Among 9 crystals that contain indium, we look for one with a band gap of 0.73 eV ± 0.10 eV. Candidates are calculated one by one with HSE03 in VASP 6.6.1. All structures were taken from an earlier relaxation with PBEsol.

The following table gives the mean atomic mass, already known, for each candidate.

```
candidate     structure  mean atomic mass (u)
GaIn2N3           P-3m1                 56.90
AlIn2Sb3           P3m1                103.65
Al2In2SbAsP2       Pmm2                 67.78
Al3InN4              Cm                 31.47
GaInP2             P3m1                 61.62
AlInB2O6            R-3                 25.94
ScInN2             R-3m                 46.95
In2AsP              R3m                 83.88
GaIn3N4              Pm                 58.78
```

Earlier calculations on crystals that contain indium show mean atomic masses and band gaps mostly moving in opposite directions: a higher mean atomic mass tends to come with a smaller band gap. The search relies on this.

The search starts with GaIn3N4, which yields 0.87 eV.

The value is too high. Moving to a higher mean atomic mass, we take GaInP2, whose mean atomic mass is 61.62 u, and obtain 1.31 eV.

Contrary to what its mean atomic mass suggests, the value for GaInP2 moved away from the target. Factors other than the mean atomic mass matter, and the search goes on. Since the value exceeds the target, we pick In2AsP, with a higher mean atomic mass of 83.88 u. Its result is 0.68 eV.

This crystal is the one that was looked for, so the search ends after three runs.